I had 15 crystals of four elements and wanted one with a formation energy of −0.567 eV/atom, give or take 0.100 eV/atom. Using PBE in CP2K, I calculated the formation energy for one candidate after another. Earlier calculations already give the volume per atom of each candidate, and I have collected them in the table below.

\begin{tabular}{lrr}
\hline
candidate & structure & volume per atom (Å³) \\
\hline
YSc4Al3N8 & Pm & 10.9 \\
Sr2ScNbO6 & I4/m & 13.5 \\
YAlInP3 & I4mm & 20.5 \\
AlGaB2As4 & Pmm2 & 19.2 \\
Ga4SbAs2P & P-42m & 24.7 \\
Ca2TiSnO6 & R3m & 12.9 \\
Al2In3Sb4As & R3m & 32.8 \\
AlGaIn2O4 & P-3m1 & 12.7 \\
ZrHfSe2S2 & P1 & 32.5 \\
SrHf2PbO6 & Pmm2 & 14.3 \\
In3SbAsP & Imm2 & 31.0 \\
LiMgPdSn & F-43m & 17.6 \\
TiTaAlRu & P4mm & 16.1 \\
Hf2SiGeO8 & C2 & 23.8 \\
TaPb2BiO6 & P4/mmm & 15.8 \\
\hline
\end{tabular}

Among crystals of four elements, earlier results suggest that a larger volume per atom mostly goes with a higher formation energy. That gave me a way to choose.

1. I started with AlGaIn2O4, which gives −1.735 eV/atom.
2. That is too low, so next comes a crystal with a larger volume per atom: YAlInP3, with 20.5 Å³. It gives −0.562 eV/atom.

That value is what I was looking for, so the search ends with this crystal.